## Si (Cmcm): adjusting the share of Si replaced by Be to reach a set lattice parameter a

Suppose we need Si (Cmcm) with a lattice parameter a of 3.855 Å, within 0.001 Å. Which share of Si replaced by Be achieves this? Calculations with PET-OMat-S in UPET 0.3.1 will tell. Calculations are available only at the following settings: 0, 1.67, 2.78 and 4.17 %.

We begin at 4.17 % and obtain 3.836 Å. Our first choice was an extreme setting, and it produced a value that is too low. Only one side of the range is left to search. Running 2.78 % gives 3.849 Å. A straight line through the last two runs reaches the target at about 2.1 %. The nearest available setting is 1.67 %, which gives 3.855 Å. We have reached the target of 3.855 Å within the tolerance, so we stop.